At which share of Pd replaced by Pt does the Debye temperature of Pd2SiGe (Pmn2_1) come to 305 K, within 2 K? Calculations with MACE-MPA-0 in MACE 0.3.16 are used to answer this. The available settings were limited to 25, 50, 75 and 100 %.

At 100 %, the first run yields 273 K. With the first setting already at the limit of the range and its result too low, every remaining candidate lies on one side. Next in line is 75 %, with a result of 282 K. A straight line through the last two runs reaches the target at about 11 %. The nearest available setting is 25 %, which gives 305 K. This is within the tolerance, and the search ends after three runs.

In the table below, the runs described so far are listed in the order in which they were carried out.

```
share replaced (%)  elastic Debye temperature (K)
100                                           273
75                                            282
25                                            305
```